# Finding the share of Ni replaced by Ag that gives MgNiSb (half-Heusler) a chosen longitudinal speed of sound

Using UPET with PET-OMAD-S, we search for the share of Ni replaced by Ag at which the longitudinal speed of sound of MgNiSb (half-Heusler) equals 3.6 km/s to within 0.1 km/s. The settings open to us are limited to 0, 25, 50, 75 and 100 %, so only these can be considered.

The first run, at 25 %, gives 4.6 km/s. We are too high so far, but one point alone does not show the direction. A run at 0 % gives 4.9 km/s. The last step went the wrong way, so we try 75 %, on the other side. This gives 4.0 km/s. The direction was right, but the target is not yet reached. Going on to 100 %, we obtain 3.6 km/s. This value is close enough to the target, so the search is finished.